Among 10 crystals that contain rhenium, I searched for one whose formation energy equals -0.95 eV/atom to within 0.03 eV/atom, using PBE+D3(BJ) calculations in the unnamed plane-wave code, one candidate at a time.

The following table lists the mean atomic mass of each candidate, which was known before the search.

| candidate | structure | mean atomic mass (u) |
|---|---|---|
| TiReMo2S8 | Pmm2 | 57 |
| Re3MoTe3Se2S3 | Cm | 108 |
| VReMo2S8 | P-6m2 | 57 |
| ReWTe2S2 | P-6m2 | 115 |
| VReSeS3 | P3m1 | 69 |
| ReW2MoS8 | Pm | 76 |
| Re2W2Se5S3 | P3m1 | 103 |
| ReMoSeS3 | P3m1 | 76 |
| V3ReS8 | Pmm2 | 50 |
| Re2TeSe3 | P3m1 | 123 |

To choose among the candidates, I relied on earlier results for crystals that contain rhenium: in these, the formation energy is mostly higher where the mean atomic mass is higher.

The first candidate is ReWTe2S2, whose formation energy comes out as -0.19 eV/atom.

Since the result exceeds the target, the next candidate has a lower mean atomic mass. I took TiReMo2S8 (57 u) and obtained -0.93 eV/atom.

The search therefore ends here, with this crystal as the one sought.